Finding the biaxial strain in the (100) plane at which Ga2SbAs (P-4m2) reaches a wanted strain normal to the plane

Using VASP with PBEsol, we search for the biaxial strain in the (100) plane at which the strain normal to the plane of Ga2SbAs (P-4m2) equals -0.52 %, allowing 0.10 %. Runs can be performed at -1.6, -0.8, +0.8 and +1.6 %, but not at any intermediate setting.

At -1.6 %, the first result is 1.03 %.
The value we have is too high, and a crystal that is stretched in a plane usually gets thinner across it. This places the next run at +0.8 %, which returns -0.48 %.
That result meets the target of -0.52 % within the tolerance, and we stop after two runs.